One of 12 crystals of space group R3 with an effective electron mass of 0.178 mₑ, within a tolerance of 0.030 mₑ, is sought. The candidates are calculated in turn with RPBE, using SIESTA. All calculations were performed on structures that had been relaxed with PBEsol beforehand.

The table below lists the band gap of the candidates, as obtained in earlier calculations.

```json
[
  {"candidate": "In3BiO6", "band gap (eV)": 1.90},
  {"candidate": "AlGa4InP6", "band gap (eV)": 1.50},
  {"candidate": "NaLiTaNbO6", "band gap (eV)": 3.15},
  {"candidate": "Li2BiSbO6", "band gap (eV)": 1.79},
  {"candidate": "MgCdGeSnO6", "band gap (eV)": 1.68},
  {"candidate": "AlGa2InS6", "band gap (eV)": 1.26},
  {"candidate": "Li2NbBiO6", "band gap (eV)": 1.65},
  {"candidate": "Mg2SiSnO6", "band gap (eV)": 3.65},
  {"candidate": "MgZnSiSnO6", "band gap (eV)": 3.05},
  {"candidate": "Sc2Ga3In3O12", "band gap (eV)": 2.68},
  {"candidate": "GaIn3O6", "band gap (eV)": 1.54},
  {"candidate": "ScGaIn2O6", "band gap (eV)": 2.53}
]
```

Among crystals of space group R3, earlier results indicate that the effective electron mass is mostly larger where the band gap is larger. The candidates are selected with this in mind.

1. For the first candidate, Li2NbBiO6, the calculation gives 0.688 mₑ.
2. A crystal with a smaller band gap is needed because the last value is too high. The choice falls on AlGa2InS6 (band gap 1.26 eV), which gives 0.116 mₑ.
3. From a straight line through the two most recent results, a band gap of about 1.30 eV is expected to meet the target. The next candidate is AlGa4InP6, whose band gap of 1.50 eV comes closest, and the result is 0.167 mₑ.

This crystal is therefore the one that was sought, and the search ends.